We search 14 crystals that contain tellurium for an isotopically pure lattice thermal conductivity at 300 K of 8.45 W/(m K), within 0.30 W/(m K), calculating one candidate at a time with PBEsol in the unnamed plane-wave code. The known mean atomic mass of the candidates is as follows.

```
candidate	structure	mean atomic mass (u)
Cd3TeS2	P3m1	88.2
CdAg2SnTe4	I-42m	119.7
Hg3Te2Se	Imm2	156.0
MgHg2Te3	P3m1	134.7
Cd5Te2Se2S	R3m	100.7
Tl2CuAgTe4	I-4	136.3
CdPb3Te2Se2	R3m	143.4
ZnCd3Te2Se2	P3m1	102.0
TlAgHg2Te4	I-42m	153.0
Cd3Te2S	P3m1	104.1
Zn5Te2Se2S	R3m	77.2
Cd4TeS3	P-43m	84.2
Mg2Zn2TeS3	P3m1	50.4
Zn2CdHgTe4	R3m	119.3
```

For crystals that contain tellurium, earlier results indicate that the isotopically pure lattice thermal conductivity at 300 K is mostly lower where the mean atomic mass is higher. The choice of candidates follows this. For the first candidate, TlAgHg2Te4, the isotopically pure lattice thermal conductivity at 300 K comes out as 1.57 W/(m K). The value is too low, so we turn to Zn5Te2Se2S, whose mean atomic mass is lower at 77.2 u. Its result is 8.86 W/(m K). A linear estimate from the last two results places the target near a mean atomic mass of 81.5 u. The closest remaining candidate is Cd4TeS3, at 84.2 u, with 5.58 W/(m K). For the target of 8.45 W/(m K), the computed values and the search rule place the required mean atomic mass between 77.2 u and 84.2 u. No remaining candidate has mean atomic mass in this range, so the search was stopped after three runs. The nearest value obtained was 8.86 W/(m K), for Zn5Te2Se2S.